Out of 11 crystals that contain oxygen, we want the one with a density of 7.572 g/cm³, within 0.100 g/cm³. Calculations use PBEsol in the unnamed plane-wave code and treat one candidate at a time.

The mean atomic mass is already known for every candidate and is listed below.

| candidate | structure | mean atomic mass (u) |
|---|---|---|
| NaLaZr2O6 | Fm-3m | 44.0 |
| Ba2NaReO6 | Fm-3m | 58.0 |
| Ba3ZrOsO7 | I4mm | 67.1 |
| LiOsPb2O6 | Fm-3m | 70.8 |
| Nb2O5 | Cm | 38.0 |
| Ti2O | CdI2 type | 37.2 |
| Mg2BiSb3O12 | Cmm2 | 45.3 |
| LaScTa2O8 | C222 | 56.1 |
| MgSb2O6 | P4_2/mnm | 40.4 |
| GaCuO2 | R3m | 41.3 |
| K3TaO8 | I-42m | 35.5 |

In earlier work on crystals that contain oxygen, crystals with a higher mean atomic mass mostly had a higher density. We rely on this trend, within crystals that contain oxygen, to pick the next candidate.

We start with MgSb2O6 and obtain 5.927 g/cm³.

As the value falls short of the target, the next candidate is chosen with a higher mean atomic mass. This is LaScTa2O8 (56.1 u), which yields 6.314 g/cm³.

The result is below target, so Ba3ZrOsO7, with a higher mean atomic mass of 67.1 u, is next. It gives 7.519 g/cm³.

That makes it the crystal we set out to find.